The question was which of 14 indium-doped crystals reaches a change in volume per atom of 3.55 % within 0.20 %, and we answered it by calculating one candidate at a time with PBE in VASP 6.6.1. From earlier calculations, the candidates have the following values of distance to the site's neighbours.

| candidate | crystal structure | defect | mean distance to neighbours (Å) |
|---|---|---|---|
| GaFeO3 | R32 | In-doped, cell of 40 atoms | 2.17 |
| TiSnO4 | I-4m2 | In-doped, cell of 30 atoms | 2.17 |
| GeSnO4 | Cmmm | In-doped, cell of 24 atoms | 2.15 |
| ScTi3N4 | Pm-3m | In-doped, cell of 32 atoms | 2.25 |
| Al2Ga2GeO8 | C2/m | In-doped, cell of 26 atoms | 2.16 |
| SnPbTeS | R3m | In-doped, cell of 28 atoms | 3.02 |
| ZnAl4Pd | I222 | In-doped, −1.2% biaxial strain in the (100) plane, cell of 24 atoms | 2.75 |
| GeSn7 | P-43m | In-doped, cell of 32 atoms | 2.85 |
| ZnTe | wurtzite | In-doped, +0.8% biaxial strain in the (0001) plane, cell of 36 atoms | 2.91 |
| LaTaSi2O8 | I-4m2 | In-doped, cell of 36 atoms | 2.11 |
| Si3Ge2O10 | C2 | In-doped, cell of 30 atoms | 2.05 |
| Ti2ZnPd | P4mm | In-doped, cell of 32 atoms | 2.96 |
| Pt2Si | I4/mmm | In-doped, cell of 24 atoms | 2.67 |
| GaAlN2 | P3m1 | In-doped, cell of 36 atoms | 2.12 |

The choice is guided by earlier results for indium-doped crystals, in which a larger distance to the site's neighbours mostly came with a smaller change in volume per atom.

1. The search began with In-doped GeSnO4, with a result of 4.89 %.
2. Since the result is too high, we chose In-doped ScTi3N4, whose distance to the site's neighbours is larger at 2.25 Å, and obtained 2.38 %.
3. Since the result is too low, we chose In-doped Al2Ga2GeO8, whose distance to the site's neighbours is smaller at 2.16 Å, and obtained 3.47 %.

This is within the tolerance, so the crystal sought has been found after three runs.